Using r2SCAN+rVV10 in VASP 6.6.1, we searched for the pressure at which the lattice parameter c of Ga3Sb2As3N4 (P3m1) equalled 23.27 Å within 0.04 Å. Calculations were limited to the settings 0, 1, 2 and 3 GPa.

At 0 GPa, the first calculation gave 23.97 Å. The result so far was too high. Since pressure usually shortens the lattice parameters, the next run used 2 GPa, which gave 23.29 Å. The value was within the tolerance of the target, which ended the search.